To find which of 10 crystals of two elements has a band gap of 3.2 eV within 0.1 eV, I calculated the band gap for one candidate at a time with HSEsol in the unnamed code. The crystal structures were relaxed beforehand with PBE, not with the method used for these values. For each candidate the mean atomic mass is already available:

```
candidate    structure  mean atomic mass (u)
MoO2            rutile                    43
Ag2O             Pn-3m                    77
CdO           wurtzite                    64
WO2             rutile                    72
SnTe         rock salt                   123
TiGe       zinc blende                    60
TiO2            rutile                    27
Nb2S5             Cmmm                    49
Al2O3             C2/m                    20
GaN          rock salt                    42
```

Earlier results for crystals of two elements show that those with a higher mean atomic mass mostly have a smaller band gap. That is a useful guide when choosing the next candidate. Starting with Ag2O, the result is 1.0 eV. Too low. A lower mean atomic mass should help, so GaN is next, with a mean atomic mass of 42 u, and it gives 1.5 eV. To bring the value up, the next candidate needs a lower mean atomic mass. That is Al2O3, with 20 u, which gives 6.2 eV. Fitting a straight line to the last two results gives a mean atomic mass of about 34 u. The remaining candidate closest to that is TiO2 (27 u), and it comes out at 3.3 eV. So this crystal is the one, found after four runs.